Selecting from crystals of space group P2_13 for a required formation energy

Among 14 crystals of space group P2_13, we search for one whose formation energy is -0.471 eV/atom within 0.030 eV/atom. The candidates are calculated one by one with r2SCAN, using GPAW 26.7.0. The mean atomic mass is known beforehand for all candidates and is given in the following table.

| candidate | mean atomic mass (u) |
|---|---|
| OsSi | 109.2 |
| BaPtPb | 179.9 |
| MoSi | 62.0 |
| NiSi | 43.4 |
| PdSbSe | 102.4 |
| AlIr | 109.6 |
| BaPtSi | 120.2 |
| PtSnSe | 130.9 |
| BaPtGe | 135.0 |
| PdSeS | 72.5 |
| RuSi | 64.6 |
| RhSn | 110.8 |
| CaPt | 117.6 |
| BaPtSn | 150.4 |

In crystals of space group P2_13, as earlier results show, the formation energy mostly decreases as the mean atomic mass becomes higher. This served as our guide in the search.

The first candidate is BaPtPb, and its formation energy comes out as -0.775 eV/atom.

Since the value is too low, the next choice is PtSnSe, with a lower mean atomic mass of 130.9 u. Its result is -0.634 eV/atom.

A linear estimate from the last two results gives a mean atomic mass of about 74.3 u. The closest remaining candidate is PdSeS, at 72.5 u. It gives -0.265 eV/atom.

A straight-line estimate through the latest two results gives a mean atomic mass of about 105.1 u. Of the candidates not yet calculated, PdSbSe lies nearest, at 102.4 u, and yields -0.441 eV/atom.

This is the crystal we were looking for, so the search ends here.